Among 10 crystals that contain sodium, we look for one with a longitudinal speed of sound of 2.882 km/s ± 0.070 km/s. Candidates are calculated one by one with AM05 in SIESTA. Each candidate's mean nearest-neighbour distance is already available from earlier calculations, as shown here.

```
candidate    structure  mean nearest-neighbour distance (Å)
Na3Li2Cl5         C2/m                                2.682
NaGa2AgTe4         I-4                                2.714
Rb3NaF4          Pm-3m                                2.745
NaMgSb          P4/nmm                                3.007
NaIn3       Cu3Au type                                3.287
Na2NiO2         I4/mmm                                1.954
RbNa3F4          Pm-3m                                2.536
NaMgBi          P4/nmm                                3.090
NaLiHgTe2        P-4m2                                2.896
NaCd3       Cu3Au type                                3.141
```

The choice follows a trend from earlier results for crystals that contain sodium: where the mean nearest-neighbour distance is larger, the longitudinal speed of sound is mostly lower.

Rb3NaF4 is calculated first and gives 3.641 km/s. To bring the value down, the next choice has a larger mean nearest-neighbour distance: NaCd3, with 3.141 Å, giving 2.955 km/s. The value is too high. Moving to a larger mean nearest-neighbour distance, we take NaIn3, whose mean nearest-neighbour distance is 3.287 Å, and obtain 2.822 km/s. With this result, the crystal fits the target of 2.882 km/s, and no further candidates are needed. The search took three runs.